Search among 12 films with (11-20) faces for an ionisation energy of 5.1 eV, within 0.1 eV. Each candidate is calculated separately with PBE, using GPAW 26.7.0. The structures used here are those relaxed with PBEsol.

For each candidate, the band gap is already available from previous calculations:

```
candidate          crystal structure             film  band gap (eV)
Al2GaSb3(11-20)                 P3m1            8.7 Å            0.7
Cd2AsCl(11-20)                  P3m1            8.9 Å            0.7
LiAlO2(11-20)                   R-3m            8.4 Å            3.5
SiGe2Pb(11-20)                   R3m            4.2 Å            0.4
GaTlAsP(11-20)                  P3m1            4.1 Å            1.7
LiAg2BrCl2(11-20)               P3m1            7.7 Å            2.2
RbTiPBr2(11-20)                P-6m2            6.3 Å            1.4
B2PN(11-20)                     P3m1            7.2 Å            1.0
Ge2Sn(11-20)                    P3m1  8.5 Å, H-capped            0.8
Li2BrCl(11-20)                  P3m1           12.0 Å            5.3
AlIn2As3(11-20)                 P3m1            4.2 Å            1.7
AlGaInP3(11-20)                 P3m1            5.9 Å            0.6
```

Among films with (11-20) faces, a larger band gap has mostly gone with a higher ionisation energy in earlier results. The search uses this as a guide. Li2BrCl(11-20) is calculated first and gives 7.2 eV. To lower the result, AlIn2As3(11-20) is taken next, with a smaller band gap of 1.7 eV. It gives 5.1 eV. This is the crystal that was looked for. The search took two runs.